### Matching a wanted longitudinal speed of sound within crystals that contain indium

Which of 10 crystals that contain indium has a longitudinal speed of sound of 4.62 km/s, within 0.08 km/s? The longitudinal speed of sound is calculated for one candidate at a time with PET-OMat-S in UPET 0.3.1.

Each candidate's mean atomic mass is already known. The table below lists these values.

```
candidate	structure	mean atomic mass (u)
GaInBN3	Imm2	39.56
GaIn2Cu3O6	C2/m	48.83
AlIn4Sb4As	Imm2	104.82
Al2In4P3N3	P3m1	54.02
In3SbAs2	Imm2	102.68
In2B2AsP3	Pm	52.39
Ga2In2Sb3As	R3m	101.16
InSbAsN	P3m1	81.38
In2Ni	antifluorite	96.11
AlInS3	R3c	47.60
```

For crystals that contain indium, earlier results indicate that the longitudinal speed of sound is mostly lower where the mean atomic mass is higher. The search uses this to decide which candidate to try.

For the first candidate, InSbAsN, the calculation gives 3.61 km/s. The result is below the target. The search therefore moves to a crystal with a lower mean atomic mass, In2B2AsP3 (52.39 u), which gives 4.60 km/s. The search is complete after two runs, because this crystal matches the target within the tolerance.